Selecting crystals of space group I4/mmm that contain oxygen by minimum direct gap

Among 10 crystals of space group I4/mmm that contain oxygen, one with a minimum direct gap of 4.87 eV within 0.09 eV is sought. HSEsol calculations in the unnamed code treat one candidate at a time. Structures used here come from an earlier relaxation with PBEsol.

The mean atomic mass is already known for each candidate:

| candidate | mean atomic mass (u) |
|---|---|
| Mg3Zn2O5 | 28 |
| Ba3Sc2O6 | 54 |
| Ba2Zn3As2O2 | 73 |
| Ba3Y2O6 | 62 |
| Ba2Ca3As2O2 | 64 |
| KLiO | 21 |
| Ba3In2O6 | 67 |
| KCuO | 40 |
| KAgO | 54 |
| Li3SbO4 | 26 |

Within crystals of space group I4/mmm that contain oxygen, earlier data link a higher mean atomic mass with a smaller minimum direct gap in most cases. This guides the choice, and the rule is not applied beyond crystals of space group I4/mmm that contain oxygen. The search begins with Ba3In2O6, whose minimum direct gap comes out at 2.77 eV. This is too low, so a crystal with a lower mean atomic mass is next: Mg3Zn2O5, with 28 u. It gives 4.83 eV. The result for Mg3Zn2O5, 4.83 eV, meets the target.